There are 9 candidates, all crystals of three elements. The goal is a minimum direct gap of 3.29 eV, with a tolerance of 0.20 eV. Calculations use r2SCAN0 in VASP 6.6.1, one crystal at a time. The structures were relaxed beforehand with PBE+D3(BJ). The table below gives the known mean atomic mass of each candidate.

```
candidate  structure  mean atomic mass (u)
BiSbTe3          R3m                142.71
AlBN2          P-6m2                 16.45
Sb2Te2Se         R3m                115.54
Sc2Te2Se         R3m                 84.82
ZrPtSe4         P2/m                100.36
BiSbS3           R3m                 85.38
SiSeS           P3m1                 46.37
CdH2O2         P-3m1                 29.28
Bi2Te2Se         R3m                150.43
```

Earlier results cover crystals of three elements. In these, the minimum direct gap is mostly smaller where the mean atomic mass is higher. The search uses this as a guide.

The opening candidate, BiSbS3, yields 1.54 eV. This undershoots. The search turns to CdH2O2, whose mean atomic mass is lower at 29.28 u. The result is 4.77 eV. A straight line through the last two results points to a mean atomic mass of roughly 54.99 u. Among those left, SiSeS is nearest with 46.37 u. Its result is 3.15 eV. This crystal meets the target of 3.29 eV. The search stops.